We calculate the mean nearest-neighbour distance of 12 crystals that contain silicon one after the other with PBEsol in VASP 6.6.1, until a value lies within 0.0300 Å of 1.7620 Å. Already available is the mean atomic mass of every candidate, as shown below.

| candidate | structure | mean atomic mass (u) |
|---|---|---|
| VCo4Si | Pmc2_1 | 52.5 |
| WMoSi4 | P2 | 65.4 |
| Pt8SiGe3 | Pmm2 | 150.6 |
| Si3Ge2PbC6 | P31m | 42.4 |
| Si5GeSnC5 | Cm | 32.7 |
| TiW2Si3 | Cm | 83.3 |
| ZrTiW2Si4 | Pm | 77.4 |
| Si2Ge3C3 | P3m1 | 38.8 |
| Si5C3 | P3m1 | 22.1 |
| Zr5SiN8 | R-3m | 42.6 |
| CaSi6N8 | Imm2 | 21.4 |
| BaCaAu2Si2 | Pmm2 | 104.6 |

Within crystals that contain silicon, earlier results link a higher mean atomic mass to a larger mean nearest-neighbour distance in most cases. Candidates are chosen with this in mind.

1. For VCo4Si, the first candidate, the mean nearest-neighbour distance comes out at 2.3294 Å.
2. That is too high, so a crystal with a lower mean atomic mass comes next: Si5C3, with a mean atomic mass of 22.1 u. It gives 1.8845 Å.
3. The result exceeds the target. Moving to a lower mean atomic mass, we take CaSi6N8 (21.4 u), which gives 1.7632 Å.

Result: CaSi6N8, with 1.7632 Å, meets the target of 1.7620 Å.